Goal: a minimum direct gap of 1.314 eV for Rb3Sb (P6_3/mmc), within 0.008 eV, by varying the biaxial strain in the (0001) plane. All runs use PBE0@PBE in GPAW. Geometries were relaxed with PBEsol in a preceding step. The available settings are -1.2, 0, +1.2 and +2.4 %. Runs at other settings are not possible.

A first run at 0 % yields 1.422 eV.
The value is too high. With only one run the direction is unknown, so the next run probes +2.4 % and gives 1.313 eV.
The result lies within the tolerance of the target, and the search stops after two runs.